## Matching a wanted effective electron mass among crystals that contain zinc

We have 11 crystals that contain zinc and want one with an effective electron mass of 0.22 mₑ, give or take 0.01 mₑ. Each candidate gets its own PBEsol calculation in the unnamed plane-wave code.

Earlier calculations already give the minimum direct gap of each candidate, listed below.

| candidate | minimum direct gap (eV) |
|---|---|
| Zn2AlAuTe4 (I-42m) | 0.74 |
| KLuZnH6 (P3m1) | 1.38 |
| ScZn3InO6 (R3m) | 1.32 |
| ZnTlF3 (cubic perovskite) | 3.91 |
| ThZnSe3 (Cmcm) | 0.67 |
| Mg5ZnO6 (Cm) | 2.88 |
| HfZn4SiO8 (I-4) | 2.50 |
| Zn2TeSe (I-42d) | 1.16 |
| Zn3Cd2SeS4 (I-4m2) | 1.21 |
| MgZn4O5 (I-4) | 1.12 |
| Zn2TeSe (R3m) | 0.51 |

Earlier data on crystals that contain zinc suggest that the minimum direct gap and the effective electron mass rise together: a larger minimum direct gap mostly comes with a larger effective electron mass. The choice of candidates follows this.

First up is HfZn4SiO8, yielding 0.33 mₑ. That is too high, so we pick a crystal with a smaller minimum direct gap: KLuZnH6, with 1.38 eV. It gives 0.39 mₑ. Here the rule of thumb fails: KLuZnH6 lands further from the target, and the minimum direct gap proves only a rough guide. The search continues. Since the value lies above the target, we choose Zn2TeSe (R3m) for its smaller minimum direct gap, 0.51 eV. Its result is 0.08 mₑ. Drawing a straight line through the latest two points, we expect the target at a minimum direct gap of about 0.90 eV. Zn2AlAuTe4, with 0.74 eV, is the nearest choice and returns 0.06 mₑ. Zn2AlAuTe4 goes the wrong way, which shows that the minimum direct gap alone does not decide the outcome. We carry on. To raise the value, we try ScZn3InO6, with a minimum direct gap of 1.32 eV, which is larger. It returns 0.22 mₑ. This crystal fits the target, and the search finishes after five runs.